Goal: find, among 16 crystals of space group Amm2 that contain arsenic, one with a bulk modulus of 55.12 GPa (±1.00 GPa). Each candidate is calculated in turn with PET-OMat-S in UPET 0.3.1. Previous calculations provide the formation energy for each candidate, listed below.

```
candidate    formation energy (eV/atom)
AlGa3SbAsP2                     -0.3392
Al4SbAs2P                       -0.3885
Al3GaSb2As2                     -0.2644
Ga4SbAs3                        -0.2604
Al3GaSbAs3                      -0.3327
In4SbAs2P                       -0.1739
Ga3InSb2As2                     -0.1807
Mg6SnAs                         -0.1103
Al4SbAs3                        -0.3696
HfTiOs2As2                      -0.5137
Ga4SbAsP2                       -0.2773
Al8As5P3                        -0.5308
Al4SbAsP2                       -0.4198
GaIn3BiAs3                      -0.1110
AlIn3BiAs3                      -0.1415
Al3GaSb3As                      -0.1870
```

Earlier results for crystals of space group Amm2 that contain arsenic show that a higher formation energy mostly goes with a lower bulk modulus, which guides the choice here.

The first candidate is Mg6SnAs, with a bulk modulus of 37.32 GPa.

Too low. A lower formation energy should help, so the next candidate is In4SbAs2P, with a formation energy of -0.1739 eV/atom. It gives 45.66 GPa.

Linear estimate: the target sits at a formation energy near -0.2460 eV/atom. Of the remaining candidates, Ga4SbAs3 (-0.2604 eV/atom) is closest, giving 53.64 GPa.

A linear estimate from the last two points gives a formation energy of about -0.2764 eV/atom. Ga4SbAsP2 (-0.2773 eV/atom) is nearest and gives 59.32 GPa.

Too high. A higher formation energy should help, so Al3GaSb2As2 (-0.2644 eV/atom) comes next and yields 55.38 GPa.

This crystal fits, so the search stops.